Matching a target electron affinity within a set of sheets that contain sulfur

This page tracks a search through 12 sheets that contain sulfur for an electron affinity of 4.93 eV within 0.07 eV, with each candidate calculated separately in VASP 6.6.1 at the PBEsol level. The geometries were taken from an earlier relaxation with PBE. From previous calculations we already know the band gap of each candidate. These values are listed here.

| candidate | band gap (eV) |
|---|---|
| In2TeS | 1.5 |
| As2S3 | 2.2 |
| As2SeS2 | 1.9 |
| Si4SeS7 | 3.1 |
| Hf3Te2SeS3 | 0.2 |
| Hf4Se7S | 0.6 |
| BiSb3Te2Se2S2 | 0.9 |
| Sn2Pb2SO3 | 1.8 |
| Ga6Te2Se3S | 1.6 |
| GeSnSe2S2 | 0.3 |
| Hf3TeSe2S3 | 0.5 |
| HfSeS | 0.8 |

For sheets that contain sulfur, earlier results suggest that the band gap and the electron affinity mostly move in opposite directions, so those with a larger band gap tend to have a smaller electron affinity. This guides the choice.

A first calculation for Ga6Te2Se3S gives an electron affinity of 4.11 eV.

Below target. The next choice is HfSeS, with a smaller band gap of 0.8 eV. Its result is 5.08 eV.

A linear estimate based on the last two results points to a band gap of about 0.9 eV. Among the candidates still open, BiSb3Te2Se2S2 (0.9 eV) is nearest, giving 4.91 eV.

That matches the target of 4.93 eV closely enough, and this crystal is the one the search was after.